# Searching crystals that contain osmium for a wanted bulk modulus

Here we search among crystals. There are 9 crystals that contain osmium to choose from. We want a bulk modulus of 398 GPa (within 9 GPa). Each calculation uses VASP 6.6.1 with r2SCAN and covers one candidate.

Earlier calculations give the formation energy of each candidate. They are listed below.

```
candidate,formation energy (eV/atom)
ThOs2Ge2 (I4/mmm),-0.5206
OsSi (P2_13),-0.3828
Ba2AlOsO6 (Fm-3m),-2.5642
OsP2 (Pnnm),-0.6075
Ba2GaOsO6 (Fm-3m),-2.2645
OsRe7 (P-6m2),-0.0323
Ba2InOsO6 (Fm-3m),-2.2357
Al3GaOs2 (C2),-0.5472
Os7Re (P-6m2),-0.0528
```

We can use a trend seen in crystals that contain osmium. Those with a higher formation energy mostly have a higher bulk modulus. The first candidate is OsSi. Its bulk modulus comes out at 225 GPa. Since the value is too low, a crystal with a higher formation energy is chosen next. This is OsRe7, with -0.0323 eV/atom, and it gives 402 GPa. This crystal is the one we were looking for.